Calculations with PBE+D3(BJ) in CP2K are used to identify which of 9 crystals that contain potassium reaches a band gap of 0.755 eV, within 0.070 eV. The candidates are treated one at a time. The geometries were not optimised in these calculations but taken from an earlier relaxation with r2SCAN.

For each candidate, the mean atomic mass is available in advance, as shown here.

```
candidate  structure  mean atomic mass (u)
K3Au3Bi2       P-6m2                140.77
K2TeBr6       P4/mnc                 76.14
K5CuS3         P-62m                 39.47
K2GeBr6       P4/mnc                 70.03
K5NaS3         P-62m                 34.96
K3Ag3Bi2       P-6m2                107.36
K2PbBr6       P4/mnc                 84.98
K2SnBr6       P4/mnc                 75.15
K5LiS3         P-62m                 33.18
```

Among crystals that contain potassium, previous calculations indicate that a higher mean atomic mass usually goes with a smaller band gap. This trend informs which candidate to examine next.

The first calculation, for K3Ag3Bi2, yields 0.000 eV. With the value below the target, K2SnBr6 is chosen for its lower mean atomic mass of 75.15 u. Its result is 1.531 eV. Linear estimation gives a mean atomic mass of about 91.48 u for the target. Among the candidates left, K2PbBr6 lies nearest at 84.98 u, and its result is 0.766 eV. That matches the target of 0.755 eV, so this crystal is the one being looked for.